### Finding the biaxial strain in the plane normal to [001] that gives MoS2 (P6_3/mmc) a chosen pressure

For MoS2 (P6_3/mmc), we need the biaxial strain in the plane normal to [001] at which its pressure comes to 1.39 GPa within 0.30 GPa. We find it with PBEsol runs in the unnamed plane-wave code. Any run has to use one of -3, -2.4, -1.8, -1.2 and −0.6 %.

First, at −1.8 %: 3.95 GPa. So far the result is too high. Given that stretching a crystal lowers the pressure in it, −0.6 % is the natural next step, and it gives 1.26 GPa. That is close enough to the target of 1.39 GPa, and the search stops here. An interpolation between runs gives about −0.658 % for exactly 1.39 GPa.